### Finding the pressure that gives PdTe (NiAs type) a chosen product of resistivity and mean free path

For PdTe (NiAs type), the question is which pressure brings the product of resistivity and mean free path to 9.142 ×10⁻¹⁶ Ω m² within 0.010 ×10⁻¹⁶ Ω m². Calculations with PBEsol in Quantum ESPRESSO 7.5 were used to find out. Because the available runs cover just 0, 1, 2 and 3 GPa, the question can only be answered to the resolution of these settings.

The search began with a run at 2 GPa, giving 9.232 ×10⁻¹⁶ Ω m².

The value is above the target, but with only one result the direction is unclear, so I tried 3 GPa next, which gives 9.149 ×10⁻¹⁶ Ω m².

Since this is within the tolerance, the search stopped at this point, having taken two runs.